Biaxial strain in the (0001) plane and the mean nearest-neighbour distance of Al3GaO6 (R3): locating a target value

Exercise: at which biaxial strain in the (0001) plane does the mean nearest-neighbour distance of Al3GaO6 (R3) reach 1.8623 Å, within 0.0030 Å? We answer this with calculations using SevenNet-l3i5 in SevenNet 0.13.0. A calculation is possible at -2.4, -1.2, 0, +1.2 and +2.4 %, but at no other setting.

At −1.2 %, the first calculation gives 1.8734 Å.

The value so far is too high. We know that stretching a crystal usually moves its atoms apart. So the next setting is −2.4 %, on the side this points to. It gives 1.8608 Å.

This is within the tolerance, so the search ends.